### Finding the biaxial strain in the (001) plane that gives PtBi2 (I4/mmm) a chosen volume per atom

My aim was to find the biaxial strain in the (001) plane for which the volume per atom of PtBi2 (I4/mmm) comes to 24.56 Å³ with an accuracy of 0.03 Å³. I did this with PBE+D3(BJ) in GPAW. I could only run the calculations at -1, 0, +1 and +2 %.

At 0 %, where I began, the value came out as 24.16 Å³. The value so far was too low. Since stretching a crystal usually gives it more volume, I moved to +1 %, which gave 24.37 Å³. From a linear estimate based on the last two runs, the target should be at about +1.9 %. I ran the closest available setting, +2 %, and got 24.55 Å³. That is close enough to the target of 24.56 Å³, and the search ended after three runs.

Here are all the runs described above, in the order in which I carried them out.

```
strain (%)  volume per atom (Å³)
0                          24.16
1                          24.37
2                          24.55
```